This entry records a search over biaxial strain in the (001) plane for NbW3CN3 (Cm). The target is a strain normal to the plane of 2.0 %, within 0.3 %, and each run is a MACE-MPA-0 calculation in MACE. The available runs cover -3, -1.5, +1.5 and +3 % and nothing in between.

At −3 % the result is 3.0 %. With the value too high, I used what is known from physics: a crystal that is stretched in a plane usually gets thinner across it. That pointed me to −1.5 %, and the run gave 1.4 %. The search ends without a match. The target, 2.0 %, falls between the results for the neighbouring settings −3 % and −1.5 %, and neither of them is close enough. I list −1.5 % as the nearest, with 1.4 %. Interpolating linearly between the two, I would expect the target at about −2.1 %.